Which of the films with (110) faces has the wanted surface energy?

We look for a surface energy of 2.44 J/m², to within 0.06 J/m², among 13 films with (110) faces, calculating the candidates one by one with PBEsol in VASP. For each candidate, the mean nearest-neighbour distance is available from previous calculations and is listed below.

| candidate | crystal structure | film | mean nearest-neighbour distance (Å) |
|---|---|---|---|
| MgAg(110) | CsCl type | 7.0 Å | 2.7977 |
| ScAg(110) | CsCl type | 9.6 Å | 2.8295 |
| AlAs(110) | zinc blende | 12.0 Å | 2.4436 |
| AlN(110) | zinc blende | 10.8 Å | 1.8553 |
| Cu(110) | fcc | 3.8 Å | 2.4275 |
| MgCdS2(110) | P4/mmm | 8.0 Å | 2.6002 |
| Mg2Sn(110) | antifluorite | 9.5 Å | 2.8810 |
| In2AsP(110) | I-42d | 4.2 Å | 2.5183 |
| ZrSi2(110) | Cmcm | 14.3 Å | 2.5310 |
| Al4CuPt(110) | Cmme | 8.9 Å | 2.4962 |
| BaLi4N2(110) | I4_1/amd | 5.4 Å | 1.9956 |
| MnCo2Sb(110) | Heusler | 6.3 Å | 2.4629 |
| NbTe4(110) | P4/mcc | 18.4 Å | 2.8349 |

Previous results for films with (110) faces point to a simple trend, in which those with a larger mean nearest-neighbour distance mostly have a lower surface energy. The choice of candidates follows this trend.

For the first candidate, In2AsP(110), the calculation gives 0.50 J/m². Since this falls short, the next candidate should have a smaller mean nearest-neighbour distance. We take AlN(110), with 1.8553 Å, and get 2.44 J/m². Its value matches the target of 2.44 J/m² within the tolerance, so this is the crystal the search was meant to find.